The aim of this numerical experiment is to find, among 9 crystals of space group Pmmm that contain sulfur, one whose formation energy is -0.92 eV/atom within 0.04 eV/atom. The formation energy is calculated with LDA in SIESTA, one candidate at a time.

Earlier calculations provide the mean nearest-neighbour distance for every candidate, and these values are collected in the table below.

```
candidate   mean nearest-neighbour distance (Å)
Pb8Se7S                                   3.012
Mg2Cd2TeS3                                2.664
Sc2ZrAs2S2                                2.571
LiSbS2                                    2.427
RbHf2AlSO5                                2.080
Cd2Ge2TeS3                                2.701
Ti2NbVS8                                  2.334
Cd2Sn2TeS3                                2.786
CaCuSO                                    2.208
```

In earlier results for crystals of space group Pmmm that contain sulfur, those with a larger mean nearest-neighbour distance have mostly shown a higher formation energy too, and the selection of candidates relies on this. The calculation for RbHf2AlSO5, the first candidate, yields -2.90 eV/atom. The result is below the target, so we continue with Cd2Sn2TeS3, a candidate with a larger mean nearest-neighbour distance (2.786 Å), and obtain -0.51 eV/atom. The straight line through the last two results hits the target near 2.665 Å in mean nearest-neighbour distance. Of the crystals left, Mg2Cd2TeS3 is nearest, with 2.664 Å. It comes out at -0.93 eV/atom. That agrees with the target of -0.92 eV/atom closely enough, so this is the crystal in question, and the search stops.